Target: a uniaxial stress of 0.9 GPa, within 0.1 GPa, for CuS (P4_2/mmc). Setting varied: strain along [100] under uniaxial stress. Method: MACE-MPA-0 in MACE. Calculations are available only at -1.6, -0.8, +0.8 and +1.6 %.

The search starts at +1.6 %, which gives 1.1 GPa. The value so far is too high. Since more stretching needs more tensile stress, the next run uses +0.8 %, which gives 0.5 GPa. No setting meets the tolerance. The results for +0.8 % and +1.6 % bracket the target of 0.9 GPa, but neither lies within tolerance. The closest is +1.6 %, at 1.1 GPa. A straight line between the two results reaches 0.9 GPa at about +1.33 %.